The electron affinity of films with (11-20) faces: a search for a given value

Among 15 films with (11-20) faces, a crystal with an electron affinity of 4.5 eV, within 0.1 eV, was sought. Candidates were calculated one after another with PBE+D3(BJ) in VASP. Relaxation of the crystal structures had been carried out beforehand with PBEsol. The band gap of each candidate was already known from earlier calculations and is listed below.

| candidate | crystal structure | film | band gap (eV) |
|---|---|---|---|
| Ga3SbAs2(11-20) | P3m1 | 6.2 Å | 0.1 |
| GaInSbAs(11-20) | R3m | 8.6 Å | 0.9 |
| GaIn2Sb3(11-20) | P3m1 | 9.0 Å | 0.7 |
| GaAlSb2(11-20) | R3m | 4.3 Å | 1.2 |
| CdZnS2(11-20) | P3m1 | 3.9 Å | 2.7 |
| Ga2PN(11-20) | R3m | 7.0 Å | 1.0 |
| Al4C3(11-20) | R-3m | 6.7 Å | 1.4 |
| Zn3Cd2S5(11-20) | R3m | 7.8 Å | 2.2 |
| Zn3BeSeS3(11-20) | P3m1 | 5.6 Å | 2.7 |
| Al4PN3(11-20) | P3m1 | 8.2 Å | 1.0 |
| SiSn3(11-20) | P3m1 | 8.8 Å, H-capped | 1.2 |
| ZnCd2Te3(11-20) | P3m1 | 6.7 Å | 1.6 |
| Si3SnC4(11-20) | P3m1 | 8.0 Å | 0.6 |
| CuCl(11-20) | wurtzite | 9.3 Å | 1.3 |
| AlGa2As3(11-20) | P3m1 | 10.1 Å | 0.7 |

Earlier results for films with (11-20) faces showed that those with a larger band gap mostly had a smaller electron affinity, and this guided the choice of candidates.

1. For the first candidate, CdZnS2(11-20), the calculation gave an electron affinity of 3.5 eV.
2. This was too low, so a crystal with a smaller band gap was tried next: GaInSbAs(11-20), with a band gap of 0.9 eV. It gave 3.8 eV.
3. As the result lay below the target, Ga3SbAs2(11-20) was taken next for its smaller band gap of 0.1 eV, and it gave 4.7 eV.
4. Based on a linear estimate from the last two results, the target corresponded to a band gap of about 0.3 eV. Next came Si3SnC4(11-20), the nearest remaining candidate (0.6 eV), which gave 4.5 eV.

It was thus the crystal the search had aimed at, and no further candidates were examined.